Finding the biaxial strain in the (0001) plane at which HgPbTeSe (P6_3mc) reaches a target band gap

At what biaxial strain in the (0001) plane is the band gap of HgPbTeSe (P6_3mc) 0.848 eV, to within 0.010 eV? We find out with HSE06 calculations in VASP 6.6.1. These calculations use structures relaxed earlier with PBE+D3(BJ). Runs are possible only at 0, +0.8, +1.6 and +2.4 %.

Starting at 0 %, the calculation returns 0.902 eV. The first run uses the setting at one end of the range and gives a value that is too high. Only settings on one side remain, so +1.6 % comes next. It gives 0.781 eV. The linear estimate from the last two runs is about +0.71 %. We run at +0.8 %, the closest available setting, and get 0.849 eV. This lies within the tolerance, so the search ends after three runs.